Finding the biaxial strain in the (001) plane that gives TaNbRu2 (P4/mmm) the wanted mean nearest-neighbour distance

Goal: find the biaxial strain in the (001) plane at which TaNbRu2 (P4/mmm) has a mean nearest-neighbour distance of 2.696 Å, give or take 0.001 Å. Method: PET-OMAD-S in UPET. For this check, the available settings are 0, +0.75, +1.5 and +2.25 %, so the answer has to come from one of those.

Run 1 at +1.5 % comes out at 2.700 Å. Stretching a crystal usually moves its atoms apart. Given that the value is too high, 0 % is the sensible next setting, and it gives 2.692 Å.

A linear estimate gives about +0.75 %. The closest available setting is +0.75 %, with 2.696 Å. Good enough. The search ends here, after three runs in total.

Below is the full list of runs, in the order I made them.

```
strain (%)  mean nearest-neighbour distance (Å)
1.5                                       2.700
0                                         2.692
0.75                                      2.696
```